# Screening crystals that contain indium for a desired volume per atom

Among 15 crystals that contain indium, one with a volume per atom of 27.1 Å³ within 0.3 Å³ is sought. Candidates are calculated one after the other with PBEsol+D3(BJ) using SIESTA.

Values of the mean atomic mass, available beforehand for every candidate, are collected in the table below.

```
candidate           mean atomic mass (u)
InAs (wurtzite)                     94.9
Ga2InAs3 (Imm2)                     79.8
GaInTe2 (R3m)                      109.9
InAs (zinc blende)                  94.9
In5As2P3 (I-4m2)                    81.7
AlIn5As6 (P3m1)                     87.6
In2S3 (R-3c)                        65.2
Ga2InP3 (Imm2)                      57.9
GaIn4Sb3As2 (Cm)                   104.4
In4BSb2P3 (Cm)                      80.7
AlInP2 (P3m1)                       50.9
Ga2InN3 (Imm2)                      49.4
AlInSbP (Pmm2)                      73.6
In3As2P (Imm2)                      87.5
Ga2InSb3 (Imm2)                    103.3
```

In selecting candidates, use is made of the observation, based on earlier results for crystals that contain indium, that a higher mean atomic mass is mostly associated with a larger volume per atom.

1. The search begins with In2S3, for which the calculation gives 21.9 Å³.
2. This value is too low, so a crystal with a higher mean atomic mass is considered next: In3As2P, whose mean atomic mass is 87.5 u. It gives 26.9 Å³.

With this result, the crystal sought has been found, the target of 27.1 Å³ having been met after two runs.